The pressure giving a Fermi velocity of 6.67 ×10⁵ m/s ± 0.02 ×10⁵ m/s for Rh (fcc) is sought. Runs are made with MS2 in GPAW. Runs are possible only at the following settings: 0, 5, 10 and 15 GPa.

A first run at 0 GPa gives 6.41 ×10⁵ m/s.

With the first value too low and the first setting already at the edge of the range, all remaining candidates lie on one side. The run at 5 GPa followed, giving 6.54 ×10⁵ m/s.

By a straight line through the two latest results, the target lies at about 10.0 GPa. The run at 10 GPa, nearest to it, gives 6.67 ×10⁵ m/s.

The result lies within the tolerance of the target, so the search was ended after three runs.